### Searching tin-doped crystals for a target substitution energy

Which of 8 tin-doped crystals has a substitution energy of 0.62 eV, within 0.06 eV? Each candidate is calculated in turn. The calculations use MACE-MPA-0 in MACE 0.3.16.

The table below shows the change in volume per atom for each candidate. These values come from earlier calculations.

```
candidate  crystal structure                      defect  change in volume (%)
InAs               rock salt  Sn-doped, cell of 32 atoms                   0.1
Al3InSb4               P-43m  Sn-doped, cell of 32 atoms                   0.4
GaInO3                  C2/m  Sn-doped, cell of 30 atoms                   2.3
Al2Ru                 P4/mmm  Sn-doped, cell of 24 atoms                   1.8
Al3Pd4Ge                  R3  Sn-doped, cell of 32 atoms                   1.3
Al3Pt2                 P-3m1  Sn-doped, cell of 45 atoms                   1.0
InAgSe2                 R-3m  Sn-doped, cell of 28 atoms                   0.3
MnBi2Se4                C2/m  Sn-doped, cell of 28 atoms                  -0.2
```

Earlier results for tin-doped crystals show a trend. Those with a larger change in volume per atom mostly have a higher substitution energy. This guides the choice. The rule applies only to tin-doped crystals.

The search starts with Sn-doped Al3Pt2. The result is 1.35 eV. That is too high. The next candidate has a smaller change in volume per atom. It is Sn-doped InAs, with a change in volume per atom of 0.1 %. It gives -0.06 eV. The last two results suggest, on a straight line, a change in volume per atom of about 0.5 %. The nearest candidate still open is Sn-doped Al3InSb4 (0.4 %). Its result is 0.64 eV. This crystal is the one sought. The search ends.